Calculations with PBEsol in VASP were used to find the strain along [0001] under uniaxial stress at which Mg2Ti3O8 (P6_3mc) has a uniaxial stress of -2.250 GPa, within 0.200 GPa. No setting other than -1.5, -0.75, +0.75 and +1.5 % is accessible to the calculations.

The starting point was +0.75 %, which gave 1.085 GPa.

So far the result is too high. It is known that more stretching needs more tensile stress. The search therefore moves to -1.5 %. There the value is -2.181 GPa. This meets the tolerance. In total, the search required two runs.